This section describes a search for the biaxial strain in the (001) plane at which the calculated mean nearest-neighbour distance of VH2 (fluorite) equals 1.7931 Å within 0.0005 Å. All runs used PBEsol as implemented in the unnamed code. Runs are available at -1.5, -1, -0.5 and 0 % and at no other settings.

We began at 0 %, which yields 1.8031 Å. Because stretching a crystal usually moves its atoms apart, a result that is too high points towards −0.5 %. The calculation at that setting gives 1.7996 Å.

From the last two runs, a linear estimate puts the target at approximately −1.43 %. At −1.5 %, the closest available setting, the value is 1.7928 Å. This lies within the tolerance, and the search ends here.